The goal is a minimum direct gap of 0.53 eV for InP (zinc blende), with a tolerance of 0.01 eV, and the setting we vary is the strain along [001] under uniaxial stress. Each run is a PBE+D3(BJ) calculation in VASP 6.6.1. The set of possible runs is limited to 0, +0.8, +1.6 and +2.4 %.

At 0 %, the first calculation comes out at 0.62 eV. So the opening run was at the edge of the range, and it gave too high a value. There is no room to go further out, which means every remaining candidate is on one side. We take +0.8 % next and get 0.59 eV. Using a straight line through the two latest runs, we'd expect the target at about +2.40 %. We run the nearest setting, +2.4 %, and get 0.53 eV. So the answer is +2.4 %, where the result is 0.53 eV. It took three runs to get there.